Which pressure gives InI (Cmcm) a change in volume per atom of -12.32 %, within 0.40 %? We find out by calculation with PBEsol in Quantum ESPRESSO. Runs are available only at 1, 2, 3 and 4 GPa.

The search starts at 1 GPa, which gives -3.99 %. The search starts at the edge of the range of settings. That first value is already too high. So every remaining candidate lies on one side. Next comes 2 GPa. The result is -7.19 %.

Fitting a straight line to the last two runs gives about 3.6 GPa. So the next run is at 4 GPa. It gives -12.07 %. This falls within the tolerance. No further runs are needed.